Our question concerns AlIn3O6 (R3): what biaxial strain in the (0001) plane brings its band gap to 1.550 eV, give or take 0.020 eV? To find out, we run PBEsol calculations in VASP. Keep in mind that runs are available only at -1.6, -0.8, 0, +0.8 and +1.6 %, so the answer has to be one of these values.

We begin with a run at 0 %, which gives 1.712 eV. The value lies above the target. Since one run does not show the direction, we try −0.8 % next, which gives 1.790 eV.

Fitting a straight line through the last two runs, we expect the target at about +1.66 %, so the next run is at +1.6 %, the nearest possible setting. It gives 1.539 eV. That is close enough to the target of 1.550 eV, and the search stops after three runs.